# Screening of crystals that contain platinum for a target volume per atom

The task is to find which of 10 crystals that contain platinum has a volume per atom of 15.04 Å³, within 0.10 Å³. The volume per atom is calculated for one candidate at a time with rSCAN in VASP. The following table lists the candidates with their mean atomic masses, which are known beforehand.

| candidate | structure | mean atomic mass (u) |
|---|---|---|
| NiPtSi | half-Heusler | 94.0 |
| Pt4SiGe3 | Pm | 128.3 |
| Pt4GeSn | P-6m2 | 161.9 |
| Ni2PdPtSi2Ge2 | Pm | 77.5 |
| Pt2Si | P6_3/mmc | 139.4 |
| ZnPt3O6 | Cmmm | 74.7 |
| Al3Pt2 | P-3m1 | 94.2 |
| HfPtGe | half-Heusler | 148.7 |
| VPt | CsCl type | 123.0 |
| YPt3 | Cu3Au type | 168.5 |

The selection uses a trend from earlier results for crystals that contain platinum: where the mean atomic mass is higher, the volume per atom is mostly larger. Starting with Pt4GeSn, the result is 16.26 Å³. Too high. Moving to a lower mean atomic mass, the next run is Pt2Si (mean atomic mass 139.4 u), with a result of 14.98 Å³. With this result the target of 15.04 Å³ is met. This is the crystal sought.